**The volume per atom of Fe3O4 (Fd-3m) as a function of pressure**

At what pressure would the volume per atom of Fe3O4 (Fd-3m) reach 9.997 Å³, within 0.020 Å³? Calculations with PBEsol in VASP were used to find out. Only a fixed set of settings was available for the simulations: 0, 2, 4, 6 and 8 GPa.

The initial run was made at 0 GPa and gave 10.088 Å³.
The value so far was too high. Since pressure lowers the volume per atom, the next run used 2 GPa, which gave 9.983 Å³.
This matched 9.997 Å³ closely enough, and the search was complete.
The runs, interpolated, placed exactly 9.997 Å³ near 1.73 GPa.